For Cr (bcc), the pressure is sought at which the volume per atom comes to 10.97 Å³, with a tolerance of 0.02 Å³. The runs are r2SCAN calculations performed in VASP. The set of settings at which runs are possible is limited to 0, 2, 4, 6 and 8 GPa.

The search begins at 0 GPa, where the value is 11.21 Å³. The current value is too high. It is known that pressure lowers the volume per atom. The search therefore moves to 2 GPa, which yields 11.13 Å³.

From a linear estimate based on the last two runs, the target lies at about 6.0 GPa. The next run is therefore made at 6 GPa, the nearest available setting, and gives 10.98 Å³. The target, 10.97 Å³, is thus reached within the tolerance after three runs.

The following table collects all runs described above, in chronological order.

| pressure (GPa) | volume per atom (Å³) |
|---|---|
| 0 | 11.21 |
| 2 | 11.13 |
| 6 | 10.98 |